# Al6GaP7 (Cm): finding the right biaxial strain in the (010) plane for a target mean nearest-neighbour distance

Here's the question. At what biaxial strain in the (010) plane does the mean nearest-neighbour distance of Al6GaP7 (Cm) reach 2.321 Å, within 0.002 Å? We answer it with MACE-MPA-0+D3(BJ) calculations in MACE 0.3.16. We can't pick any setting we like. We can run at -3, -2, -1 and 0 %, and only there.

At 0 %, the result is 2.355 Å. That's our starting point. So far the value is too high. We know that stretching a crystal usually moves its atoms apart. So the next setting is -1 %. It gives 2.343 Å.

Draw a straight line through the last two runs. It hits the target at about -2.8 %. The nearest setting we can use is -3 %. There we get 2.320 Å. That is close enough to 2.321 Å. The search is done after three runs.